# Determination of the uniaxial strain along z that yields a prescribed pressure in Lu (hcp)

The aim is a pressure of 1.5 GPa for Lu (hcp), with a tolerance of 0.1 GPa. The required uniaxial strain along z is located by a series of PBEsol calculations in the unnamed plane-wave code. The settings considered here are restricted to -3, -2.5, -2, -1.5, -1, -0.5, +0.5, +1, +1.5, +2, +2.5 and +3 %.

A first calculation at -1 % gives 0.5 GPa. It is known that stretching a crystal lowers the pressure in it. With the current value too low, the calculation was therefore repeated at -2 %, which yielded 1.0 GPa. A straight line through the last two runs reaches the target at about -3.00 %. The nearest available setting, -3 %, gives 1.6 GPa. The result is therefore sufficiently close to the target of 1.5 GPa, and no further runs were needed.